The task is to find, among 10 crystals that contain arsenic, the one with an elastic constant C12 of 35.2 GPa within 2.0 GPa. Calculations with MACE-MPA-0 in MACE treat the candidates one by one.

Each candidate already has a calculated mean nearest-neighbour distance from earlier work, listed here:

```
candidate    structure  mean nearest-neighbour distance (Å)
Al5As2P2N          R3m                               2.2579
Ca3BAsO3      P6_3/mmc                               1.9676
CdSnAsP            R3m                               2.5497
SrNbAsO6          P312                               1.9643
AlBiSbAs           R3m                               2.8737
Al4B4Sb5As3       P3m1                               2.3403
YGaAs2            P3m1                               2.5678
BaMgAsCl        P4/nmm                               2.6955
Al3SbAs2         I-4m2                               2.5160
Ga7As3PN3          R3m                               2.1580
```

In earlier results for crystals that contain arsenic, the elastic constant C12 is mostly lower when the mean nearest-neighbour distance is larger. The candidates are chosen with this in mind.

A calculation for CdSnAsP, the first candidate, gives an elastic constant C12 of 48.1 GPa. The value is too high, so BaMgAsCl, with a larger mean nearest-neighbour distance of 2.6955 Å, comes next and gives 36.5 GPa. With this match, the search concludes after two runs.